This search looked for an effective hole mass of 3.107 mₑ, within 0.100 mₑ, among 15 crystals that contain magnesium. The effective hole mass was computed candidate by candidate with mBJ in VASP 6.6.1. The geometries came from an earlier relaxation with PBEsol.

Values of minimum direct gap for all candidates were available from earlier calculations and are tabulated below.

```
candidate    structure  minimum direct gap (eV)
CaMgZn4As4        P2/m                     0.94
Mg3AlGaO6          R3m                     5.21
Mg3Cd5O8          P3m1                     1.59
Mg2HgO3          P-3m1                     2.28
MgZn2SeS2         P3m1                     3.29
Mg2GeSnN4           Pc                     3.14
Mg2Zn3CdS6        P3m1                     3.34
Mg2Zn3CdSe6       P3m1                     2.51
Mg3HgSe4         P-43m                     2.38
Mg3HfSn2O9      P4/mmm                     3.49
MgZn2S3           P3m1                     3.90
MgBe2H6           C222                     7.38
Mg2ZnCdO4         R-3m                     3.42
MgBeSe2           P3m1                     3.82
MgHg4S5          I-4m2                     1.15
```

Earlier data on crystals that contain magnesium linked a larger minimum direct gap with a larger effective hole mass in most cases. This relation, limited to crystals that contain magnesium, directed the search.

1. The search began with MgZn2SeS2, which gave 0.522 mₑ.
2. Below target, so the search moved to a larger minimum direct gap: Mg3AlGaO6 (5.21 eV) gave 6.475 mₑ.
3. A straight line through the last two results put the target at a minimum direct gap of about 4.12 eV. Of the remaining candidates, MgZn2S3 came nearest (3.90 eV) and gave 0.795 mₑ.

The search, aimed at 3.107 mₑ, stopped with no candidate left to try in the indicated range. The data collected and the rule guiding the search put the minimum direct gap of the wanted crystal between 3.90 eV and 5.21 eV. The closest value obtained was 0.795 mₑ, for MgZn2S3.